Calculations with r2SCAN in VASP are used to search 9 crystals of four elements. The target is a minimum direct gap of 2.844 eV, with a tolerance of 0.100 eV. One candidate is calculated at a time.

The volume per atom of each candidate is known from earlier calculations. The values are listed below.

```
candidate,volume per atom (Å³)
NaZr2AlO6 (Pmm2),13.293
KCa4AsO3 (P-6m2),23.981
SiGeSn4N8 (Pm),14.806
LaMgScO4 (Aem2),12.608
Ge2Sb2Te4S (Cm),30.989
Al2GaInSb4 (P-4m2),30.706
Zn5Te2Se2S (Imm2),24.281
Mg2SiGeN4 (Pc),11.141
Rb2AgBiBr6 (Fm-3m),35.867
```

Earlier results suggest a rule that holds for crystals of four elements. Where the volume per atom is larger, the minimum direct gap is mostly smaller. We follow this rule in choosing candidates.

1. The starting candidate is LaMgScO4. The value obtained is 4.048 eV.
2. The result lies above the target. We therefore turn to a crystal with a larger volume per atom: KCa4AsO3, at 23.981 Å³. Its value is 1.928 eV.
3. The result lies below the target. We therefore turn to a crystal with a smaller volume per atom: SiGeSn4N8, at 14.806 Å³. Its value is 1.280 eV.
4. Contrary to the guide, SiGeSn4N8 took us further from the target. Evidently the volume per atom does not decide everything. We go on. A smaller volume per atom should bring the value up, so NaZr2AlO6 is chosen, with 13.293 Å³. Its result is 2.898 eV.

This crystal meets the requirement, and the search ends.